# Search over share of In replaced by Al for a target density of GaIn2Se2S (Cm)

Using SIESTA 5.4.2 with PBE+D3(BJ), we change the share of In replaced by Al for GaIn2Se2S (Cm) until its density lies within 0.1 g/cm³ of 5.0 g/cm³. You can run the calculation at 0, 25, 50, 75 and 100 %, but at no other setting.

The run at 75 % comes first and returns 4.0 g/cm³. Since one run cannot tell which way raises the value, the next run is at 100 %, giving 3.6 g/cm³. Since the step went the wrong way, 50 % on the other side is next. It gives 4.4 g/cm³.

The value moved toward the target without reaching it. Going further, to 25 %, gives 4.7 g/cm³. The step was in the right direction but fell short. Continuing to 0 % gives 5.0 g/cm³. The result is close enough to 5.0 g/cm³, and the search ends here.